This section searches for the strain along [0001] under uniaxial stress that gives ZnSiS3 (R3c) a minimum direct gap of 0.416 eV, with a tolerance of 0.010 eV. All runs use RPBE, as implemented in VASP. The crystal structures were relaxed beforehand with PBE. Calculations are available only at -1, 0, +1 and +2 %.

A first calculation at 0 % gives 0.500 eV. The value is above the target. Since a single run gives no direction, a second run follows at -1 %, with 0.587 eV. Drawing a straight line through the last two results gives about +1.0 % for the target. We use +1 %, the nearest available setting, and obtain 0.410 eV. This run is within the tolerance, and the search concludes after three runs.